For H5C9SClO (P-1), we search for the pressure that yields a volume per atom of 10.007 Å³, allowing a deviation of 0.060 Å³. Each trial is a calculation with rVV10 in the unnamed code. For this question we are restricted to runs at 0, 1, 2 and 3 GPa.

At 0 GPa, the initial run gives a value of 10.949 Å³. The result up to this point is too high. It is known that pressure lowers the volume per atom, so the setting has to be shifted accordingly, and with 2 GPa the calculation gives 9.989 Å³. This meets the target of 10.007 Å³ within the tolerance, and so the search is finished. An interpolation between the runs places the setting for exactly 10.007 Å³ at about 1.96 GPa.